# A target Debye temperature among crystals that contain selenium

The aim is to find, among 12 crystals that contain selenium, a crystal whose Debye temperature is 178.76 K within 3.00 K. We calculate one candidate after another, using MACE-MPA-0 in MACE 0.3.16.

Before starting, we gather the mean nearest-neighbour distances of the candidates from earlier calculations, as shown in the table below.

| candidate | structure | mean nearest-neighbour distance (Å) |
|---|---|---|
| Zn2TeSe | P3m1 | 2.5411 |
| ZnCdHgSe3 | P3m1 | 2.5943 |
| MgCdSeS | Pmm2 | 2.5431 |
| HfSnSe2S2 | P1 | 2.6114 |
| Pb5SeS4 | R-3m | 3.0228 |
| MgZnCd2TeSe3 | P1 | 2.5873 |
| ZnHg3Se4 | Cm | 2.6036 |
| Ta4FeTe4Se4 | F-43m | 2.5662 |
| MgZnSe2 | Cm | 2.5223 |
| Ge3SnTeSe3 | P4/mmm | 2.9202 |
| ZrSnSe4 | Imma | 2.7343 |
| Pb6Se5S | C2/m | 3.0643 |

For crystals that contain selenium, earlier results suggest that the Debye temperature is mostly lower where the mean nearest-neighbour distance is larger. We let this guide the search. We start with MgCdSeS, which gives 226.84 K. To bring the result down, we choose ZrSnSe4, whose mean nearest-neighbour distance is larger at 2.7343 Å. The calculation gives 180.46 K. With this result inside the tolerance, the search has found its crystal after two runs.